This search looks for a crystal among 13 crystals that contain tin whose band gap comes to 0.9 eV, to within 0.1 eV. Each is calculated in turn with r2SCAN+D4 in the unnamed code.

Mean atomic mass, already available, per candidate:

```
candidate,mean atomic mass (u)
SrSnO3 (Pm-3m),51
SnSe (Fm-3m),99
SnBr4 (P2_1/c),88
BaSnO3 (cubic perovskite),61
Cu2ZnSnS4 (Pmn2_1),55
Cu2ZnSnS4 (I-42m),55
SnO (Pmn2_1),67
SnTe (zinc blende),123
SnF4 (I4/mmm),39
CsSnI3 (cubic perovskite),126
SnSe (Cmcm),99
SnO2 (P4_2/mnm),50
Sn2S3 (Pnma),67
```

For crystals that contain tin, a higher mean atomic mass has mostly gone with a smaller band gap in earlier results. That trend steers the selection.

Starting with SnO2, the band gap comes out as 1.8 eV.

Result too high. Next candidate Sn2S3, mean atomic mass 67 u, higher than before. Result 0.9 eV.

Target met. This crystal ends the search after two runs.